# On the strain along [110] under uniaxial stress at which Ca3SbAs (Pm-3m) attains a prescribed volume per atom

Calculations with UPET, using PET-OMat-S, are employed to determine the strain along [110] under uniaxial stress at which the volume per atom of Ca3SbAs (Pm-3m) equals 32.86 Å³ to within 0.03 Å³. Calculations are, however, available only at -2.4, -1.2, 0, +1.2 and +2.4 %, so the answer must be drawn from these settings alone.

At 0 %, the calculation yields 33.19 Å³. -1.2 % is the setting taken next. The reasoning is straightforward: the value is at present too high, and stretching a crystal usually gives it more volume. At -1.2 % the calculation gives 33.03 Å³. A straight line through the last two runs reaches the target at about -2.5 %. The nearest available setting is -2.4 %, which gives 32.85 Å³. This falls within the tolerance, and the search concludes after three runs.

The calculations just described are summarised, run by run and in the order performed, in the following table.

```
strain (%),volume per atom (Å³)
0,33.19
-1.2,33.03
-2.4,32.85
```